Maximum zone-centre phonon frequency without LO shift of crystals that contain tellurium: search for a target value

Calculations with PBE+D3(BJ) in VASP 6.6.1 determine the maximum zone-centre phonon frequency without LO shift of 11 crystals that contain tellurium, one at a time, until one comes to 345.59 cm⁻¹, within 5.00 cm⁻¹. Below is the mean nearest-neighbour distance of each candidate, taken from earlier calculations.

| candidate | structure | mean nearest-neighbour distance (Å) |
|---|---|---|
| GaIn3TeSe3 | Pm | 2.6174 |
| Ga3InTe2Se2 | P3m1 | 2.5796 |
| As2Te2Se | R3m | 2.7818 |
| HgTe | P3_221 | 2.7558 |
| GaInTe2 | P-6m2 | 2.6944 |
| GaBiTe2Se | R3m | 2.8766 |
| HgPbTe2 | R3m | 2.9025 |
| Mg2SbTe2 | P6_3/mmc | 2.8638 |
| WMoTe4 | Cm | 2.7184 |
| Bi2Te2Se | R-3m | 3.0576 |
| Mo2TeSe3 | P3m1 | 2.5624 |

Among crystals that contain tellurium, a larger mean nearest-neighbour distance has mostly gone with a lower maximum zone-centre phonon frequency without LO shift in earlier results. The search uses this to pick the next candidate.

1. First, Bi2Te2Se is calculated: 149.52 cm⁻¹.
2. With the value too low, the next candidate is GaIn3TeSe3, with a smaller mean nearest-neighbour distance (2.6174 Å). It yields 248.37 cm⁻¹.
3. Since the value is below the target, Mo2TeSe3 is chosen for its smaller mean nearest-neighbour distance of 2.5624 Å. Its result is 342.92 cm⁻¹.

This crystal satisfies the target, and no further candidates are needed.